# Choosing the pressure for a set minimum direct gap in SrTiO3 (cubic perovskite)

The question is which pressure brings the minimum direct gap of SrTiO3 (cubic perovskite) to 3.637 eV within 0.010 eV. It is answered by runs with G0W0@PBE in ABINIT. The crystal structures used here were relaxed beforehand with PBE. Results can be obtained at 0, 4, 8, 12 and 16 GPa only.

The first run is at 0 GPa and gives 3.579 eV.

At the extreme setting of the first run, the value is too low. This leaves settings on one side only. The search moves to 4 GPa. It gives 3.642 eV. This lies within the tolerance. The search ends after two runs.